**Setting the volume per atom of WMoSi3Ge (P4mm) by varying the biaxial strain in the (001) plane**

Which biaxial strain in the (001) plane gives WMoSi3Ge (P4mm) a volume per atom of 13.869 Å³, within 0.050 Å³? We address this with LDA calculations in VASP 6.6.1. Calculations are available only at -2, -1, 0, +1 and +2 %.

Our first run uses 0 % and returns 13.557 Å³. The result to date is too low. The next step follows from the fact that stretching a crystal usually gives it more volume. Setting +2 % gives 14.005 Å³. The last two runs define a straight line. This line meets the target at about +1.4 %. We use +1 %, the nearest available setting, and obtain 13.779 Å³. The target of 13.869 Å³ lies between the results for +1 % and +2 %. These are neighbouring settings. Neither result lies within the tolerance. The closest is +1 %, with 13.779 Å³. Linear interpolation reaches the target at about +1.4 %.

The runs described above are collected below in the order performed.

| strain (%) | volume per atom (Å³) |
|---|---|
| 0 | 13.557 |
| 2 | 14.005 |
| 1 | 13.779 |